# Biaxial strain in the (100) plane as a control on the strain normal to the plane of CoNi2Cu6Pt3 (Pmm2)

My aim in this section is to find the biaxial strain in the (100) plane at which CoNi2Cu6Pt3 (Pmm2) attains a strain normal to the plane of −0.921 %, to within 0.200 %. The calculations were done with PBEsol, using VASP. Calculations are available only at the following settings: -2.4, -1.2, +1.2 and +2.4 %.

I started the search at −2.4 %, where the value comes out as 2.843 %. The value so far is too high. Since a crystal that is stretched in a plane usually gets thinner across it, I move to −1.2 %, which gives 1.260 %. On a linear estimate from the last two runs, the target lies at about +0.5 %. The next run was therefore at +1.2 %, which is as close as the settings allow, and it gives −0.986 %. That is close enough to −0.921 %, and the search is complete.